PBEsol calculations with VASP locate the biaxial strain in the (001) plane giving NbCu3Se4 (P-43m) a band gap of 1.259 eV (tolerance 0.020 eV). The accessible settings are restricted to -4.5, -3, -1.5 and 0 %.

We begin at 0 % and obtain 1.333 eV. An end setting was tried first, and its result exceeded the target. Settings on one side are left, so −3 % is run next, yielding 1.147 eV. The last two results, joined by a straight line, meet the target near −1.2 %. At −1.5 %, the closest available setting, the value is 1.250 eV. This satisfies the tolerance, and the search is complete after three runs.